# Screening of crystals that contain aluminium for a target formation energy

The task is to find which of 11 crystals that contain aluminium has a formation energy of -2.89 eV/atom, within 0.10 eV/atom. The formation energy is calculated for one candidate at a time with PBE in VASP.

Values of volume per atom for each candidate, from earlier calculations, are listed below.

| candidate | volume per atom (Å³) |
|---|---|
| YSc2AlN4 (P4mm) | 11.94 |
| Al2O3 (Pnnm) | 13.83 |
| TbAl6Co6 (Immm) | 13.61 |
| Al3Co2Ag (Cm) | 13.62 |
| Nb3AlPtMo3 (R3) | 16.44 |
| AlFeNiRu (F-43m) | 12.71 |
| AlN (wurtzite) | 10.63 |
| TiAlO3 (R3c) | 9.75 |
| AlCo (WC type) | 12.29 |
| Al4In2Sb4AsP (P3m1) | 29.34 |
| Al12Sb2AsP9 (Cm) | 22.46 |

In earlier results for crystals that contain aluminium, volume per atom and formation energy mostly increase together. Candidates are chosen accordingly.

The first candidate is Al4In2Sb4AsP. Its formation energy comes out as -0.18 eV/atom.

Above target. Next is Al2O3, with a smaller volume per atom (13.83 Å³). Result: -2.94 eV/atom.

This meets the target of -2.89 eV/atom, so the search ends with this crystal after two runs.